At which strain along [0001] under uniaxial stress does the c-axis lattice thermal conductivity at 300 K of SiC (wurtzite) reach 446.62 W/(m K), within 6.00 W/(m K)? We answer this with PET-MAD-S 1.6 calculations in UPET. The accessible settings are restricted to -2.4, -1.2, 0, +1.2 and +2.4 %.

At 0 %, the initial calculation yields 412.96 W/(m K). The value is too low. To learn which way to move, a second run at +1.2 % is made, giving 393.11 W/(m K). A linear estimate from the last two points places the target near −2.0 %. We run the closest setting, −2.4 %, and obtain 486.13 W/(m K). The last two results, joined by a straight line, meet the target at roughly −0.9 %. At −1.2 %, the nearest setting, the calculation yields 446.85 W/(m K). The result is close enough to the target of 446.62 W/(m K), so no further runs are needed.